It is asked at which pressure the band gap of CsPbBr3 (cubic perovskite) reaches 1.10 eV, within 0.02 eV. The question is answered by calculations with LDA in the unnamed code. The settings open to calculation are restricted to -2, -1, 0, 0.3, 0.7, 1.5, 3, 5, 7.5 and 10 GPa.

The first run, at 0 GPa, gives 1.17 eV. Because the value is too high and the direction of the required change is not yet known, a second calculation is performed at -2 GPa. The result is 1.57 eV.

A straight line through the last two runs reaches the target at about 0.35 GPa. The nearest available setting is 0.3 GPa, which gives 1.11 eV. The tolerance is thereby met, and no further runs are needed.